Which of 12 crystals that contain oxygen reaches a density of 7.034 g/cm³, within 0.200 g/cm³? Each candidate is calculated in turn with PET-MAD-S 1.6 in UPET 0.3.1.

For all candidates, the mean atomic mass is known in advance:

| candidate | mean atomic mass (u) |
|---|---|
| Cu2PdO4 (I4_1/a) | 42.50 |
| HfWO5 (Pc) | 63.19 |
| Al2O3 (R-3) | 20.39 |
| CdTiO3 (R-3) | 41.65 |
| ZnO (rock salt) | 40.69 |
| BaSrTi2O6 (Imm2) | 41.67 |
| ZrHf2SnO8 (I-42m) | 57.91 |
| LaCuSO (P-6m2) | 62.63 |
| Hf2GeSnO8 (Cmmm) | 56.36 |
| NbVMo2O8 (P2/m) | 38.65 |
| VWO4 (I-4m2) | 49.80 |
| GeO2 (P3_221) | 34.88 |

For crystals that contain oxygen, earlier results show that a higher mean atomic mass mostly goes with a higher density, and this guides the choice.

The first candidate is BaSrTi2O6, with a density of 5.545 g/cm³. The result is too low, which points to a higher mean atomic mass. The next candidate is therefore Hf2GeSnO8, with a mean atomic mass of 56.36 u, and it gives 8.069 g/cm³. The last two results, joined by a straight line, point to a mean atomic mass of about 50.34 u. Of the remaining crystals, VWO4, with 49.80 u, is closest and gives 8.014 g/cm³. Since the result lies above the target, the next candidate should have a lower mean atomic mass. The choice is Cu2PdO4 (42.50 u), giving 6.849 g/cm³. The crystal sought is thus found, its value meeting the target of 7.034 g/cm³ within the tolerance.